The goal is a density of 5.816 g/cm³, within 0.400 g/cm³, among 10 crystals of two elements. Each candidate is calculated in turn, using PBE in VASP.

The table below lists the mean atomic mass of each candidate, which is already known.

| candidate | structure | mean atomic mass (u) |
|---|---|---|
| BeC | P-1 | 10.51 |
| Os3C | Cu3Au type | 145.68 |
| CsH2 | P6/mmm | 44.98 |
| Al2As5 | P4mm | 61.22 |
| NbCu2 | cubic Laves | 73.33 |
| Ni2Cu | P-3m1 | 60.31 |
| GaSi2 | P6_3mc | 41.96 |
| Ga3Se | R-3m | 72.03 |
| WBi | NiAs type | 196.41 |
| Sb2S | antifluorite | 91.86 |

The choice is guided by earlier results for crystals of two elements: where the mean atomic mass is higher, the density is mostly higher as well. The first candidate is CsH2, with a density of 3.832 g/cm³. The value lies below the target. Next is Ga3Se, whose mean atomic mass of 72.03 u is higher, and it gives 5.718 g/cm³. The search is therefore over: this crystal meets 5.816 g/cm³.